Which of 10 crystals that contain nitrogen has a density of 6.00 g/cm³, within 0.10 g/cm³? To find out, we calculate the density with r2SCAN in VASP 6.6.1 for one candidate after another. The table below gives the mean atomic mass of every candidate, which is known beforehand.

<table>
<tr><th>candidate</th><th>mean atomic mass (u)</th></tr>
<tr><td>Sc2AlGa2N5 (R3m)</td><td>33</td></tr>
<tr><td>AlIn3N4 (Pm-3m)</td><td>53</td></tr>
<tr><td>Y5InN6 (P2/m)</td><td>54</td></tr>
<tr><td>AlIn5Sb4N2 (Pm)</td><td>93</td></tr>
<tr><td>Sc2InN3 (C2/m)</td><td>41</td></tr>
<tr><td>CaHfN2 (R-3m)</td><td>62</td></tr>
<tr><td>Mg3Si2GeN6 (P31m)</td><td>24</td></tr>
<tr><td>ZnGeN2 (Pna2_1)</td><td>42</td></tr>
<tr><td>ZrHfW2N4 (I-4m2)</td><td>87</td></tr>
<tr><td>Y2Sc3N5 (I4/mmm)</td><td>38</td></tr>
</table>

Earlier results for crystals that contain nitrogen show that those with a higher mean atomic mass mostly have a higher density. This guides the choice of the next candidate. We start with Y5InN6. Its density is 6.20 g/cm³. The result lies above the target, so the search moves to a lower mean atomic mass. AlIn3N4, at 53 u, gives 7.55 g/cm³. This did not go as the rule of thumb suggested: AlIn3N4 is further from the target. The mean atomic mass is only part of the picture, so we continue. Since the result exceeds the target, the next choice is Sc2InN3, whose mean atomic mass of 41 u is lower. It yields 5.74 g/cm³. The last two results, joined by a straight line, suggest a mean atomic mass of about 43 u. Among those left, ZnGeN2 (42 u) is closest. The result is 6.05 g/cm³. This is the crystal we were looking for, and the search ends here.